Tuning ZnSO4 (Pnma) to a set volume per atom through the strain along [010] under uniaxial stress

This entry searches for the strain along [010] under uniaxial stress at which ZnSO4 (Pnma) has a volume per atom of 11.08 Å³, within 0.01 Å³. All runs use PET-OMAD-S+D3(BJ) in UPET 0.3.1. Runs are available only at -1.6, -0.8, 0, +0.8 and +1.6 %.

The first run is at 0 %. It gives 11.18 Å³.

The value is too high, and stretching a crystal usually gives it more volume. So −1.6 % comes next. It gives 11.08 Å³.

That is close enough to 11.08 Å³. Search done after two runs.